Goal: a formation energy of -1.417 eV/atom, within 0.050 eV/atom, among 8 crystals of space group Cmmm. The formation energy comes from mBEEF calculations in VASP 6.6.1, one candidate at a time. Below, the candidates are listed with their mean nearest-neighbour distance, taken from earlier calculations.

```json
[
  {"candidate": "TaNb", "mean nearest-neighbour distance (Å)": 2.828},
  {"candidate": "NbRe", "mean nearest-neighbour distance (Å)": 2.723},
  {"candidate": "IrRuO4", "mean nearest-neighbour distance (Å)": 1.945},
  {"candidate": "NbW", "mean nearest-neighbour distance (Å)": 2.762},
  {"candidate": "Sn4TeSe3", "mean nearest-neighbour distance (Å)": 3.018},
  {"candidate": "NbMo", "mean nearest-neighbour distance (Å)": 2.755},
  {"candidate": "IrWO4", "mean nearest-neighbour distance (Å)": 1.965},
  {"candidate": "VIrO4", "mean nearest-neighbour distance (Å)": 1.943}
]
```

The choice is guided by earlier results for crystals of space group Cmmm. In these, crystals with a larger mean nearest-neighbour distance mostly also have a higher formation energy. First candidate: NbW, with a formation energy of -0.063 eV/atom. The result is above the target. I turn to a crystal with a smaller mean nearest-neighbour distance, VIrO4 (1.943 Å), which gives -1.700 eV/atom. A straight line through the last two results puts the target at a mean nearest-neighbour distance of about 2.085 Å. Of those left, IrWO4 comes nearest (1.965 Å). It gives -1.405 eV/atom. The search is complete after three runs, since this crystal is the one that was looked for.